Calculations with PBE+D3(BJ) in GPAW were used to find, among 10 crystals of two elements, one whose band gap is 1.2 eV, within 0.1 eV. One candidate was calculated at a time. The candidates are listed below together with their mean atomic mass, known from before.

| candidate | mean atomic mass (u) |
|---|---|
| BiSe (wurtzite) | 144.0 |
| GaN (zinc blende) | 41.9 |
| NbSe2 (R-3m) | 83.6 |
| CdTe (wurtzite) | 120.0 |
| GaP (wurtzite) | 50.3 |
| VCl2 (CdI2 type) | 40.6 |
| WS2 (Pmn2_1) | 82.7 |
| NbS2 (R-3m) | 52.3 |
| MgCu2 (P6/mmm) | 50.5 |
| SnO (Pmn2_1) | 67.4 |

The candidates were chosen with the help of earlier results for crystals of two elements, in which a higher mean atomic mass mostly goes together with a smaller band gap. The search was started with WS2, which gave 0.0 eV. Too low, so the search moved to a lower mean atomic mass, choosing VCl2 at 40.6 u. It gave 1.2 eV. This lies within the tolerance, and the search was stopped after two runs, with this crystal as the result.